Question: at which biaxial strain in the (0001) plane does the electronic permittivity of WMoS4 (P-6m2) come to 12.354, within 0.010? I answer it with PBE+D3(BJ) calculations in VASP 6.6.1. Runs are possible at 0, +0.5, +1 and +1.5 % only.

I begin with 0 % and get 12.151. I started at one end of the available settings and the value was too low. Every remaining setting lies on one side. With +0.5 % the value is 12.209. A linear estimate gives about +1.75 %. I take +1.5 %, the nearest setting, and get 12.360. That meets the target of 12.354, and I end the search.